Screening of films with (100) faces for a target minimum direct gap

Calculations with PBEsol in the unnamed plane-wave code are made, candidate by candidate, to find which of 14 films with (100) faces reaches a minimum direct gap of 5.7 eV within 0.1 eV.

The mean nearest-neighbour distance of each candidate is known from earlier calculations and is listed below.

```
candidate           crystal structure    film  mean nearest-neighbour distance (Å)
SrBiClO2(100)                    Cmcm   5.7 Å                                2.359
In2CuAgTe2Se2(100)                 C2  12.2 Å                                2.520
TiGeO4(100)                      Cmmm   6.4 Å                                1.827
InAgS2(100)                    Pna2_1  10.5 Å                                2.430
GeSn4Te5(100)                      I4  14.7 Å                                2.916
Al2In2S5O(100)                     C2  13.6 Å                                2.216
Ag2S(100)                    P4_32_12   4.5 Å                                2.457
NbAlO4(100)                      P2_1  14.6 Å                                1.877
SiO2(100)                      Pna2_1   5.1 Å                                1.621
Y2O3(100)                        C2/m  11.3 Å                                2.211
ZnHgSe2(100)                   Pna2_1   7.2 Å                                2.434
Cd3SeS2(100)                     Imm2  10.4 Å                                2.501
Cu2SiS3(100)                   Cmc2_1   5.4 Å                                2.154
KAuS(100)                        Cmcm   6.3 Å                                2.578
```

A trend is known from earlier results for films with (100) faces: a larger mean nearest-neighbour distance mostly goes with a smaller minimum direct gap. It is applied here to guide the choice.

The minimum direct gap of Y2O3(100), taken first, comes out as 3.6 eV. With the result too low, SiO2(100) is calculated next, as its mean nearest-neighbour distance of 1.621 Å is smaller. The value obtained is 5.7 eV. This is the crystal that was looked for. The search is concluded after two runs.